A maximum atomic spin moment of 3.4 μB, within 0.1 μB, is wanted from one of 11 crystals that contain manganese. Calculations with revPBE in GPAW 26.7.0 test the candidates one after another. All crystal structures had been relaxed with PBE before these calculations. The density of states near the Fermi level of every candidate is known from earlier calculations. The table lists them.

```
candidate,structure,DOS within 0.2 eV of the Fermi level (states/eV per atom)
MnCo2Pt,P4mm,1.136
Mn2NiAuAs2,R3m,0.236
Mn2NiAuSb2,R3m,0.226
MnFe3B4,Pm,0.605
Mn3AlC,Pm-3m,0.739
Mn6GaPbC2,P4/mmm,0.755
Mn6GePb,P4/mmm,0.945
MnWO4,Cmmm,0.283
MnAlPt2,Heusler,0.484
MnCoPd2,Pmmm,0.805
MnMoP2,P-3m1,0.525
```

In crystals that contain manganese, a higher density of states near the Fermi level tends to come with a smaller maximum atomic spin moment. Earlier results show this, and it steers the next pick.

The first calculation, for MnMoP2, gives a maximum atomic spin moment of 1.8 μB. That is too low. So we take a crystal with a lower density of states near the Fermi level: Mn2NiAuSb2, at 0.226 states/eV per atom. It gives 4.0 μB. A linear estimate from the last two points gives a density of states near the Fermi level of about 0.308 states/eV per atom. Of those left, MnWO4 comes nearest, with 0.283 states/eV per atom. It gives 3.8 μB. A straight line through the last two results puts the target at a density of states near the Fermi level of about 0.397 states/eV per atom. The closest remaining candidate is MnAlPt2, at 0.484 states/eV per atom. It gives 3.7 μB. The search ends without a match. By the results so far and the search rule, the wanted crystal should have a density of states near the Fermi level between 0.484 states/eV per atom and 0.525 states/eV per atom. No untried candidate lies in that range. The closest result was MnAlPt2's, at 3.7 μB.